Which of the crystals of four elements has the longitudinal speed of sound we want

Calculations with PET-OMat-S in UPET, made one candidate at a time, are used to find which of 13 crystals of four elements reaches a longitudinal speed of sound of 3.89 km/s, within 0.10 km/s. What we do know beforehand is the mean atomic mass of every candidate, as follows.

```
candidate     structure  mean atomic mass (u)
K2WSnO6          P4/mmm                  47.7
HfTi3AlN3         P-6m2                  48.9
NiAgPdSn           Amm2                  97.9
Ta2W2CN3           Imm2                  98.0
TaNbVC3            P3m1                  60.1
Mg4ZnTe3S2          R3m                  61.0
Ni3Pt2Si3Ge2       P3m1                  79.6
Zn3HgSeS3          P3m1                  71.5
Cd2Fe3Ni3C2        P4mm                  59.2
Mg7ZnTe2Se6        Amm2                  60.3
Sn4Te2SeS5           Cm                  80.8
Al4SbAs2P          Pmm2                  51.3
TaWMoP3              R3                  92.3
```

Looking at earlier results for crystals of four elements, a higher mean atomic mass generally comes with a lower longitudinal speed of sound. This trend, limited to crystals of four elements, shapes the search.

The search opens with Mg7ZnTe2Se6, and the result is 4.23 km/s. That is too high, so the next candidate should have a higher mean atomic mass: Mg4ZnTe3S2, with 61.0 u. It gives 4.21 km/s. Too high, so we turn to a higher mean atomic mass, choosing Ni3Pt2Si3Ge2 (79.6 u), which gives 3.91 km/s. This is the crystal being sought, so the search ends here.